For SiGe4Sn3 (P3m1), the question is which strain along [0001] under uniaxial stress gives a mean nearest-neighbour distance of 2.583 Å, to within 0.001 Å. It is answered with PBE calculations in VASP. Runs can be performed only at 0, +1, +2 and +3 %.

Starting at +3 % gives 2.609 Å. +2 % is chosen next because the value is too high and stretching a crystal usually moves its atoms apart. It gives 2.600 Å. A linear estimate from the last two runs puts the target near +0.1 %. The closest setting available, 0 %, gives 2.583 Å. This meets the target: 2.583 Å at 0 %, after three runs.